At which biaxial strain in the (0001) plane does the strain normal to the plane of MgSiO3 (R-3) equal 0.65 %, within 0.10 %? Calculations with PBE in ABINIT settle it. The search is limited to -3, -1.5, +1.5 and +3 %. Runs cannot be made at any other setting.

The search starts at +3 %. The result is -1.15 %.

So far the result is too low. Since a crystal that is stretched in a plane usually gets thinner across it, the search moves to -1.5 %. That run gives 0.62 %.

The result meets the target of 0.65 % within the tolerance. The search stops after two runs.